## Searching films that contain arsenic for a target electron affinity

Which of 8 films that contain arsenic reaches an electron affinity of 4.5 eV, within 0.1 eV? We answer this with PBE+D4 in CP2K, calculating one candidate at a time. Each candidate already has a mean nearest-neighbour distance from earlier calculations. The table collects these values.

| candidate | crystal structure | film | mean nearest-neighbour distance (Å) |
|---|---|---|---|
| Cd2AsP(010) | – | 8 Å, P at the surface | 2.47 |
| Al2GaAs3(010) | Imm2 | 6.0 Å | 2.46 |
| CdAs(010) | – | 8 Å, As at the surface | 2.57 |
| In5As2P3(110) | – | 10 Å, As at the surface | 2.55 |
| AlGaInAs3(11-20) | P3m1 | 4.1 Å | 2.46 |
| B2SbAs(11-20) | R3m | 7.0 Å | 2.09 |
| Cd2SbAs(010) | – | 8 Å, Sb at the surface | 2.66 |
| Cd2BiAs(010) | – | 8 Å, Bi at the surface | 2.74 |

This trend holds for films that contain arsenic in earlier results: as the mean nearest-neighbour distance gets larger, the electron affinity mostly gets smaller. It guides which candidate comes next.

The first candidate is In5As2P3(110), with an electron affinity of 3.8 eV. To raise the value, the next candidate is B2SbAs(11-20), with a smaller mean nearest-neighbour distance of 2.09 Å. It gives 4.5 eV. The result falls within the tolerance of the target, so this crystal is the one sought, found after two runs.